Tuning of Fe2SiSn (P-6m2) toward a target density by means of the pressure

Calculations with PBE, performed in the unnamed plane-wave code, are used to find the pressure that brings the density of Fe2SiSn (P-6m2) to 7.094 g/cm³ within 0.020 g/cm³. Only the settings 0, 3, 6 and 9 GPa could be sampled in the runs.

The initial run is performed at 3 GPa and gives 7.234 g/cm³.

Because pressure raises the density, and the current value is too high, the search was moved to 0 GPa. There, 7.086 g/cm³ was obtained.

This is within the tolerance of the target, 7.094 g/cm³, and the search was ended after two runs.

By interpolating between the calculated points, a setting of about 0.16 GPa is estimated for a value of exactly 7.094 g/cm³.